**Tuning the lattice parameter c of SrAl2Si2 (P-3m1) through the pressure**

We vary the pressure for SrAl2Si2 (P-3m1). The goal is a lattice parameter c of 7.203 Å, within 0.010 Å. The calculations use r2SCAN in VASP 6.6.1. The calculations can be done only at 0, 1.5, 3 and 6 GPa.

At 0 GPa, the first run gives 7.444 Å.

Our value is too high. It is known that pressure usually shortens the lattice parameters. This points to 1.5 GPa as the next setting. With 1.5 GPa, the value is 7.373 Å.

The last two runs give a linear estimate of about 5.1 GPa. The nearest available setting is 6 GPa. There we get 7.201 Å.

This value is close enough to the target. No further runs are needed.